A target band gap among crystals that contain arsenic

Our search covers 13 crystals that contain arsenic. The target is a band gap of 0.22 eV with a tolerance of 0.05 eV. Each step is one calculation with PBE in FLEUR. These results rest on structures relaxed with PBEsol, which is another method than the one used here.

The table below gives the mean atomic mass of each candidate, which is known in advance.

```
candidate           mean atomic mass (u)
AlGaInAs3 (Imm2)                   72.72
NiAs2O6 (P-31m)                    33.84
Al2GaAsP2 (I-4m2)                  43.43
AlGaInAs3 (P3m1)                   72.72
Al4Sb2AsP (Pmm2)                   57.17
NbMoAs2 (P-6m2)                    84.67
BaFe2AsP (I4mm)                    70.98
K3As (P6_3/mmc)                    48.05
AlAs (rock salt)                   50.95
YSc2InAs4 (I4/mmm)                 74.17
LiCu4As2P (P4/mmm)                 55.24
Zn2AsI (P-6m2)                     83.15
B3SbAs2 (P3m1)                     50.67
```

Among crystals that contain arsenic, a higher mean atomic mass has mostly gone with a smaller band gap in earlier results. This helps us decide which candidate to try.

1. First in line is Al2GaAsP2. The calculated band gap is 1.53 eV.
2. Too high. To bring the value down, we move to a higher mean atomic mass. The next candidate is Zn2AsI with 83.15 u, and it gives 0.00 eV.
3. Following the straight line through the last two results leads to a mean atomic mass near 77.44 u. The best match left is YSc2InAs4, at 74.17 u. Its value is 0.00 eV.
4. The value is below the target. We therefore choose BaFe2AsP, which has a lower mean atomic mass of 70.98 u, and obtain 0.00 eV.
5. Too low. To bring the value up, we move to a lower mean atomic mass. The next candidate is LiCu4As2P with 55.24 u, and it gives 0.00 eV.
6. That is too low, so next we pick a crystal with a lower mean atomic mass: K3As, at 48.05 u. It gives 0.18 eV.

We are now within the tolerance, so this is the crystal the search was meant to find.